The effective electron mass of crystals that contain arsenic: locating a crystal with a wanted value

The question is which of 13 crystals that contain arsenic has an effective electron mass of 1.6 mₑ, within 0.1 mₑ. It is answered by calculating the effective electron mass of the candidates one by one, with PBE+D3(BJ) in GPAW.

Before the search is started, the known values of band gap for the candidates are listed, taken from earlier calculations.

| candidate | structure | band gap (eV) |
|---|---|---|
| ZnCdAs2S6 | C2 | 1.5 |
| MoAsBr | R3m | 0.4 |
| Al2AsP | P-4m2 | 1.2 |
| SbAsSeSI2 | P2_1 | 1.3 |
| HfTiAs2Br2 | Pm | 0.9 |
| AlBBiAs | R3m | 0.3 |
| AgAsH4O4 | P2/m | 1.0 |
| Ga3As2P | Cm | 0.8 |
| HfAsI | P3m1 | 1.2 |
| BaMg2As2 | P-3m1 | 1.0 |
| BiAsTeSe2 | R3m | 0.4 |
| SbAsF6 | Pm | 4.7 |
| Si3As2O9 | P6_3/m | 4.8 |

Among crystals that contain arsenic, a larger band gap has mostly been found together with a larger effective electron mass in earlier results. The search is guided by this rule.

To begin with, the effective electron mass of BiAsTeSe2 is calculated. It is 0.1 mₑ. The value is too low. The next candidate is therefore Si3As2O9, whose band gap of 4.8 eV is larger, and 1.6 mₑ is found for it. Since the result is close enough to the target, 1.6 mₑ, this crystal is taken as the answer.